Screening crystals of space group R-3m by maximum zone-centre phonon frequency without LO shift

Task: among 17 crystals of space group R-3m, find one with a maximum zone-centre phonon frequency without LO shift of 368.08 cm⁻¹ to within 20.00 cm⁻¹. Candidates are calculated one after another with MACE-MPA-0 in MACE 0.3.16.

For a start, here is the bulk modulus of each candidate from earlier calculations.

| candidate | bulk modulus (GPa) |
|---|---|
| MnFeCo3Ni3 | 186 |
| CaAg4As2 | 58 |
| CdCN2 | 90 |
| Cu3AuO2 | 89 |
| AgAsS2 | 69 |
| Hf2Ta3N5 | 318 |
| Fe2Co4SiSb | 202 |
| Li4GaIn2Bi | 28 |
| ZrCrN2 | 222 |
| Nb2NiRuSi2 | 131 |
| Mg3ZnO4 | 154 |
| Sc4AlN5 | 209 |
| Ag2ICl | 35 |
| RbBiSe2 | 30 |
| CrMoN2 | 220 |
| CoCu | 175 |
| Al2NiAg | 101 |

In earlier results for crystals of space group R-3m, those with a higher bulk modulus mostly showed a higher maximum zone-centre phonon frequency without LO shift. So we lean on the bulk modulus when choosing.

First candidate: Hf2Ta3N5, with a maximum zone-centre phonon frequency without LO shift of 486.16 cm⁻¹. Too high, so we chose ZrCrN2, with a lower bulk modulus of 222 GPa. It gives 461.41 cm⁻¹. Since the value exceeds the target, the next candidate is Fe2Co4SiSb, whose bulk modulus is lower at 202 GPa. Its result is 354.82 cm⁻¹. So this crystal is the one the search was after. Done after three runs.